# Searching crystals that contain oxygen for a target band gap

Which of 13 crystals that contain oxygen has a band gap of 6.342 eV, within 0.300 eV? We answer this by calculating one candidate at a time with r2SCAN in the unnamed plane-wave code.

The table below lists the mean nearest-neighbour distance of each candidate, known from earlier calculations.

| candidate | structure | mean nearest-neighbour distance (Å) |
|---|---|---|
| AlHO2 | Pnma | 1.3795 |
| SiO2 | P2_1/c | 1.6076 |
| SrMnTeO6 | P312 | 1.9759 |
| HfMoO5 | Cm | 1.8405 |
| ZrNbPb2O6 | P4/mmm | 2.2069 |
| TaWO4 | P-42_1m | 1.9910 |
| V4In2BO | P-3m1 | 2.2655 |
| PbSeO3 | P2_1/m | 1.8587 |
| TaW3O8 | P2/m | 1.9754 |
| HfVO4 | Cmmm | 1.9519 |
| K3TaO8 | I-42m | 1.8384 |
| InCuO2 | P6_3/mmc | 1.9173 |
| AlIn3O6 | R3 | 1.9939 |

To guide the choice, we rely on a trend seen in earlier results for crystals that contain oxygen: where the mean nearest-neighbour distance is larger, the band gap is mostly smaller. The first candidate is ZrNbPb2O6. Its band gap comes out as 0.000 eV. That is too low, so a crystal with a smaller mean nearest-neighbour distance is next: SiO2, with a mean nearest-neighbour distance of 1.6076 Å. It gives 6.444 eV. Hence this crystal is the one we set out to find, and the search ends.